The question was which of 9 crystals that contain molybdenum would reach a density of 7.77 g/cm³, to within 0.30 g/cm³. To answer it, the density was calculated for one candidate after another with PET-OMAD-S, using UPET 0.3.1. The known mean atomic mass of the candidates is listed in the next table.

| candidate | structure | mean atomic mass (u) |
|---|---|---|
| WMo3N4 | P6_3mc | 65.96 |
| MoSnH2O6 | R-3 | 31.27 |
| Ta2Mo | CdI2 type | 152.62 |
| IrMo | WC type | 144.09 |
| TaMo | Cmmm | 138.45 |
| TaWMoP3 | P-6m2 | 92.28 |
| RuMo | P4/mmm | 98.51 |
| NbVMo2 | P2/m | 83.94 |
| NbMo | R-3m | 94.43 |

Earlier results showed a trend for crystals that contain molybdenum: those with a higher mean atomic mass mostly had a higher density. This guided which candidate was tried.

1. I started with Ta2Mo, which gave 15.07 g/cm³.
2. Since the result was above the target, I moved to a lower mean atomic mass and took WMo3N4 (65.96 u). This gave 11.11 g/cm³.
3. Because the result was too high, the search turned to a lower mean atomic mass. MoSnH2O6, with a mean atomic mass of 31.27 u, gave 5.88 g/cm³.

After three runs, the search ended without a match. Based on the results so far and the rule that guided the search, the wanted crystal should have had a mean atomic mass between 31.27 u and 65.96 u, but none of the untried candidates fell in that range. The closest result was that of MoSnH2O6, at 5.88 g/cm³.